Screening crystals that contain germanium for a prescribed minimum direct gap

The aim is to find, among 13 crystals that contain germanium, a crystal whose minimum direct gap equals 1.208 eV to within 0.200 eV. Candidates are evaluated successively by PBEsol calculations with SIESTA. All calculations were performed on structures previously relaxed at the LDA level. Known values of mean atomic mass for the candidates are given below.

\begin{tabular}{lr}
\hline
candidate & mean atomic mass (u) \\
\hline
Zr2SiGeO8 (I-4) & 34 \\
Si7Ge (R3m) & 34 \\
Si2GeO6 (C222) & 25 \\
Ge5Te4S (Cm) & 91 \\
ZrHf2GeO8 (Pmm2) & 54 \\
Si11Ge (R3) & 32 \\
HfTiGeO6 (P3m1) & 44 \\
Zr3GeO8 (Pmm2) & 40 \\
Cs2Ge2Br3Cl3 (Cm) & 76 \\
HfSi2GeSn2N8 (Pm) & 47 \\
Hf2SiGeO8 (I-4) & 49 \\
HfGeSn2O8 (Cmm2) & 51 \\
Si3Ge3N8 (R3) & 30 \\
\hline
\end{tabular}

As earlier results for crystals that contain germanium show, candidates whose mean atomic mass is higher usually have a minimum direct gap that is smaller. The search is steered by this trend. The search starts with Si2GeO6, which gives 4.756 eV. The result being too high, the search proceeds to ZrHf2GeO8, whose mean atomic mass of 54 u is higher. It returns 1.164 eV. This identifies the crystal sought, and no further candidates need to be examined.